# Candidates among films with (110) faces that contain germanium with a prescribed work function

Which of 10 films with (110) faces that contain germanium has a work function of 4.291 eV, within 0.030 eV? The work function is calculated for one candidate at a time, with PBE in Quantum ESPRESSO 7.5. Listed below, for each candidate, is the mean nearest-neighbour distance as obtained in earlier calculations.

| candidate | crystal structure | film | mean nearest-neighbour distance (Å) |
|---|---|---|---|
| GePb(110) | zinc blende | 13.6 Å | 2.7828 |
| CoNiSiGe(110) | Pmm2 | 4.5 Å | 2.3230 |
| NiRuGe2(110) | P4/mmm | 8.6 Å | 2.5288 |
| ScTaGe4(110) | F222 | 8.9 Å | 2.6244 |
| TiNbGe4(110) | F222 | 4.4 Å | 2.5468 |
| Ge2Sn3(110) | – | 10 Å, Ge at the surface | 2.8744 |
| MoSiGe(110) | I4mm | 6.9 Å | 2.5785 |
| MnNi2Ge(110) | Heusler | 4.1 Å | 2.4614 |
| TiSiGe(110) | F222 | 6.4 Å | 2.4767 |
| RuGe(110) | CsCl type | 8.6 Å | 2.5769 |

Among films with (110) faces that contain germanium, a larger mean nearest-neighbour distance has mostly been found together with a smaller work function in earlier results, and the selection was guided accordingly. First, TiNbGe4(110) is calculated, giving a work function of 4.133 eV. Since the value is too low, a candidate with a smaller mean nearest-neighbour distance is chosen. MnNi2Ge(110) (2.4614 Å) gives 4.282 eV. The target of 4.291 eV is matched within the tolerance by this crystal, and the search was closed after two runs.